Screening of crystals of two elements for a chosen band gap

Here the question is which of 11 crystals of two elements reaches a band gap of 6.47 eV within 0.10 eV, answered by calculating one candidate at a time with r2SCAN0 in VASP 6.6.1. Below, the candidates are listed together with their mean atomic mass, which is known beforehand.

```
candidate           mean atomic mass (u)
HgTe (zinc blende)                164.09
CaSe (rock salt)                   59.52
CsI (CsCl type)                   129.91
KCl (CsCl type)                    37.27
ZnS (wurtzite)                     48.72
CdS (zinc blende)                  72.23
CaO (rock salt)                    28.04
AgBr (rock salt)                   93.89
NaI (CsCl type)                    74.95
BaS (zinc blende)                  84.70
KI (zinc blende)                   83.00
```

The choice of candidates was guided by earlier results for crystals of two elements, in which those with a higher mean atomic mass mostly show a smaller band gap.

1. Calculation starts with CsI, which gives 5.87 eV.
2. Since the value is below the target, the next choice is AgBr, whose mean atomic mass is lower at 93.89 u. The result is 3.07 eV.
3. Against the expectation from the mean atomic mass, AgBr moves the result away from the target, showing that other factors matter as well. Since the value falls short, a candidate with a lower mean atomic mass comes next. That is CaO (28.04 u), which gives 6.42 eV.

The search thus ends with this crystal, which meets the target within the tolerance.